### How I found the share of Zr replaced by Ru for a chosen lattice parameter c in ZrO2 (P2_1/c)

I wanted to find the share of Zr replaced by Ru at which ZrO2 (P2_1/c) has a lattice parameter c of 5.3556 Å, give or take 0.0009 Å, and used r2SCAN in the unnamed plane-wave code to get there. The only settings I can do runs at are 0, 6.25, 12.5 and 25 %.

My first run was at 25 %, which gives 5.3577 Å. With the first run placed at one end of the range of settings and its result too high, all remaining candidates lie on a single side. Among them, 6.25 % comes next, and it gives 5.3487 Å. The target falls between 6.25 % and 25 %. At 12.5 %, between them, I get 5.3532 Å. Between the neighbouring settings 12.5 % and 25 %, the result crosses 5.3556 Å, yet both miss the tolerance. The best I have is 25 %, at 5.3577 Å. If you draw a straight line between the two, it reaches 5.3556 Å at about 19.2 %.